The task is to find one of 13 sheets that contain sulfur whose minimum direct gap is 1.739 eV, within 0.050 eV. The minimum direct gap is obtained from calculations with LDA in Quantum ESPRESSO, made for a single candidate at a time.

For each of the candidates, the mean nearest-neighbour distance has been determined in previous calculations. The values are as follows.

| candidate | form | mean nearest-neighbour distance (Å) |
|---|---|---|
| WMoS4 | single layer | 2.3816 |
| WSeS | single layer | 2.4267 |
| Hf2Se3S | single layer | 2.5879 |
| HfS2 | parallel, S over Hf | 2.5051 |
| TaVPbS6 | single layer | 2.3987 |
| MoS2 | single layer | 2.3978 |
| WS2 | 3 layers | 2.3850 |
| SiS2 | single layer | 2.2873 |
| PtSeS | 2 layers | 2.4192 |
| WTeS | single layer | 2.5033 |
| SnS | single layer | 2.6719 |
| Bi2S3 | single layer | 2.7483 |
| SnSeS | single layer | 2.5963 |

Earlier results for sheets that contain sulfur show that those with a larger mean nearest-neighbour distance mostly have a smaller minimum direct gap. This guides the choice among the candidates.

A first calculation, for WSeS, gives 1.883 eV.

Being too high, this points towards a larger mean nearest-neighbour distance. The candidate WTeS, with a mean nearest-neighbour distance of 2.5033 Å, gives 1.725 eV.

This meets the target 1.739 eV within the tolerance, and the search among the crystals concludes after two runs.